Calculations in MACE with MACE-MPA-0 are used here. They should find the biaxial strain in the (110) plane at which MnAl2Co (P4/mmm) reaches a volume per atom of 12.07 Å³, within 0.03 Å³. We may pick from -2.4, -1.2, 0, +1.2 and +2.4 %. No other setting can be run.

At 0 %, the first run gives 12.19 Å³. Here the result is too high. It is known that stretching a crystal usually gives it more volume. Following this, we try -1.2 %. It yields 12.07 Å³. The result matches 12.07 Å³ within the tolerance. We stop here.